**Screening the band gap of crystals that contain gallium**

Among 12 crystals that contain gallium, we seek one whose band gap is 5.64 eV within 0.10 eV, calculating candidates one by one with r2SCAN in GPAW 26.7.0. Structural relaxation preceded these calculations and used LDA. The search can draw on the mean atomic mass, which is known for every candidate:

<table>
<tr><th>candidate</th><th>structure</th><th>mean atomic mass (u)</th></tr>
<tr><td>Ga5InAs3P3</td><td>P3m1</td><td>65</td></tr>
<tr><td>GaPO4</td><td>P3_121</td><td>27</td></tr>
<tr><td>Al2GaInSe6</td><td>R3</td><td>71</td></tr>
<tr><td>AlGa2InO6</td><td>R3</td><td>38</td></tr>
<tr><td>SrHfGa10Co2</td><td>Pmmm</td><td>77</td></tr>
<tr><td>AlGa3PN3</td><td>P3m1</td><td>39</td></tr>
<tr><td>GaCuSe2</td><td>Pmn2_1</td><td>73</td></tr>
<tr><td>GaInO3</td><td>R32</td><td>47</td></tr>
<tr><td>GaInP2</td><td>Pmn2_1</td><td>62</td></tr>
<tr><td>Ga4Sb2PN</td><td>I-4</td><td>71</td></tr>
<tr><td>GaAlN2</td><td>Pm</td><td>31</td></tr>
<tr><td>Al2GaAs3</td><td>I-4m2</td><td>58</td></tr>
</table>

Within crystals that contain gallium, those with a higher mean atomic mass have mostly shown a smaller band gap in earlier results, and the selection follows this rule. The search opens with AlGa2InO6, at 3.62 eV. The value is too low, which points to a lower mean atomic mass. The next candidate, GaPO4 at 27 u, gives 5.61 eV. This crystal meets the target of 5.64 eV, so the search ends after two runs.